We search 8 crystals that contain gallium for a Debye temperature of 221 K, with a tolerance of 7 K. Candidates are calculated one by one using SG4 in VASP.

The following table gives the known mean atomic mass for each candidate.

```
candidate,structure,mean atomic mass (u)
Sc2AlGa,P4/mmm,46.65
Sc2GaAg,P4/mmm,66.88
Ga2In5As7,R3m,88.43
Ga3InSb4,P-43m,101.38
Al4GaSb2As3,I-4m2,64.59
Ga2TeSeS,Cc,75.62
Sc2ZnGa,P4/mmm,56.25
Ga2TeSe2,I4_1md,85.00
```

Earlier results for crystals that contain gallium show that those with a higher mean atomic mass mostly have a lower Debye temperature. This guides the choice of the next candidate. First we calculate Sc2AlGa: the Debye temperature is 385 K. This is too high, so the next candidate has a higher mean atomic mass: Ga2TeSe2, with 85.00 u. It gives 194 K. Drawing a straight line through the last two results gives a mean atomic mass of about 79.58 u for the target. Next, then, is Ga2TeSeS (75.62 u), with 215 K. Ga2TeSeS reaches 215 K, close enough to 221 K, after three runs.